**Finding the biaxial strain in the (001) plane that gives Ba2ZrTe4 (I4/mmm) a chosen mean nearest-neighbour distance**

For Ba2ZrTe4 (I4/mmm), we search for the biaxial strain in the (001) plane that brings the mean nearest-neighbour distance to 3.0124 Å, accepting any result within 0.0008 Å. All runs use PBE in CP2K. Runs are available at -2.4, -1.6, -0.8 and 0 % and at no other settings.

A first calculation at 0 % returns 3.0189 Å. The value obtained so far is too high. Since stretching a crystal usually moves its atoms apart, the next run uses -1.6 %, which gives 3.0107 Å. Between -1.6 % and 0 % the result crosses the target, so the next run is at -0.8 %. It gives 3.0147 Å. Since -1.6 % and -0.8 % are neighbours among the available settings and the target of 3.0124 Å lies between their results, there is nothing further to try. Neither result is within the tolerance. The nearer one belongs to -1.6 %, at 3.0107 Å. Interpolating linearly between them, the target would be met at roughly -1.26 %.